This section follows a search among 13 crystals that contain thallium for a formation energy of −2.61 eV/atom, within 0.10 eV/atom, in which the candidates are calculated one at a time with PBE+U in VASP. The mean atomic mass is already known for every candidate and is listed in the table below.

| candidate | structure | mean atomic mass (u) |
|---|---|---|
| HfTlFeF7 | Cmcm | 57 |
| GdDy2Tl5 | Cmcm | 188 |
| VTlO3 | Pbcm | 61 |
| Ti7Cr2Tl2O19 | C2/m | 38 |
| Eu7Tl3C2 | Cmmm | 142 |
| GdVTlO4 | Pnma | 68 |
| Cr3TlF10 | Fm-3m | 39 |
| Hf2TlFeF11 | C2/m | 55 |
| Mn3Tl2BiO8 | R-3m | 65 |
| V8TlO13 | P1 | 37 |
| Ti2VTl6F18 | P-3m1 | 64 |
| Eu4MgTl | Fmmm | 139 |
| VTl3F6 | R-3m | 78 |

In earlier results for crystals that contain thallium, the mean atomic mass and the formation energy have mostly risen together, so that a higher mean atomic mass points to a higher formation energy. This serves as a guide for the search.

Taking HfTlFeF7 as the first candidate, we obtain a formation energy of −3.32 eV/atom. Since the result falls short of the target, we turn to a higher mean atomic mass and take VTl3F6, with 78 u, which gives −2.54 eV/atom. With this value inside the tolerance, the crystal in question has been found.